One candidate at a time, PBEsol calculations in Quantum ESPRESSO are used to find which of 10 point defects in crystals that contain nitrogen reaches a defect formation energy of -2.016 eV, to within 0.300 eV.

From earlier calculations, the outward shift of the neighbours is available for every candidate. These values are tabulated below.

```
candidate  crystal structure                                                               defect  mean outward shift of neighbours (Å)
AlGaPN                  Pmm2                                   Ga-on-P antisite, cell of 32 atoms                                 0.139
HfNb2CN2               P-3m1                                  Nb-on-Hf antisite, cell of 24 atoms                                 0.032
YScGaInN4               P2/m                                  In-on-Sc antisite, cell of 32 atoms                                 0.049
TiMoN2              P6_3/mmc                                         Mo vacancy, cell of 31 atoms                                 0.049
Nb2CN                  P-3m1  N vacancy, +2% biaxial strain in the (0001) plane, cell of 35 atoms                                 0.028
Ti4C3N                 Pm-3m                           Ti vacancy (next to 6 C), cell of 31 atoms                                 0.036
B2PN                     R3m                                    N-on-P antisite, cell of 52 atoms                                -0.249
ScTiN2                  R-3m                                          N vacancy, cell of 27 atoms                                 0.086
YSc5N6                 P-3m1                            N vacancy (site 3 of 3), cell of 35 atoms                                 0.114
Y2Sc2InN5                 Cm                            Y vacancy (site 2 of 2), cell of 29 atoms                                 0.140
```

Among point defects in crystals that contain nitrogen, earlier results indicate that a larger outward shift of the neighbours mostly goes with a higher defect formation energy. The choice of candidates was guided by this.

The search begins with the Mo vacancy in TiMoN2, which gives 3.199 eV. The value exceeds the target. A smaller outward shift of the neighbours is chosen, that of the N vacancy in Nb2CN (0.028 Å), giving 2.119 eV. Since the result is too high, the N-on-P antisite in B2PN follows, its outward shift of the neighbours being smaller at -0.249 Å. It gives -2.162 eV. This matches the target within the tolerance, and the search ends with this crystal.